## The strain normal to the plane of MgAuSb (half-Heusler) as a function of biaxial strain in the (001) plane: locating the target

We want the biaxial strain in the (001) plane at which the strain normal to the plane of MgAuSb (half-Heusler) comes to 2.71 %, give or take 0.30 %, and we are finding it with PET-OMAD-S in UPET 0.3.1. We can carry out the calculations at -2, -1, +1 and +2 %, and at no other settings.

At -1 %, the starting point, the result is 1.39 %.

Our current value is too low, and a crystal that is stretched in a plane usually gets thinner across it. That tells us which side to search, so the next setting was -2 %, giving 2.89 %.

The target is reached at -2 %, with a result of 2.89 %. In all, the search needed two runs.

Between the runs, the value would hit exactly 2.71 % at roughly -1.88 %, going by interpolation.